**Selecting among crystals of three elements by their minimum direct gaps**

Among 12 crystals of three elements, I look for a minimum direct gap of 0.82 eV within 0.10 eV. Each candidate is calculated in turn with PBE+D3(BJ) in GPAW. All structures were relaxed with PBE prior to the calculations reported here.

The following table lists the mean atomic mass of all candidates, which is known beforehand.

| candidate | mean atomic mass (u) |
|---|---|
| Mg2SeS (P3m1) | 39.9 |
| Zn4Te3Se (P3m1) | 90.4 |
| AlIn5P6 (P3m1) | 65.6 |
| GaAlN2 (Pmn2_1) | 31.2 |
| AlBiO4 (P3_121) | 50.0 |
| Ga8SbP7 (Cm) | 56.0 |
| LiAlC (P6_3/mmc) | 15.3 |
| Ge2SiN4 (Imma) | 32.8 |
| Si5P6O25 (R-3) | 20.2 |
| SnSiO4 (Cmmm) | 35.1 |
| CuSbS2 (Pnma) | 62.4 |
| LaAlO3 (cubic perovskite) | 42.8 |

For crystals of three elements, earlier results indicate that the minimum direct gap is mostly smaller where the mean atomic mass is higher. This guides my choice.

1. For the first candidate, Zn4Te3Se, the calculation gives 0.60 eV.
2. Since the value is too low, the next candidate should have a lower mean atomic mass. I take AlIn5P6 (65.6 u), which yields 0.77 eV.

This crystal is the one sought, as its value is close enough to 0.82 eV to meet the tolerance.